The aim is to find the share of Cd replaced by Zn at which Cd4TeSeS2 (Pm) has a density of 5.191 g/cm³, within 0.030 g/cm³. Each run is a Stillinger-Weber calculation in LAMMPS. The available settings are 0, 37.5, 50, 75 and 100 %, and no others can be run.

The first setting is 0 %, and it gives 5.408 g/cm³. An end setting was tried first, and the value it gave lies above the target. The remaining candidates are therefore all on one side. 50 % is next and yields 5.182 g/cm³.

That meets the target within the tolerance, so the search finishes with two runs. Between the runs, the value would be exactly 5.191 g/cm³ at about 48.0 %, by interpolation.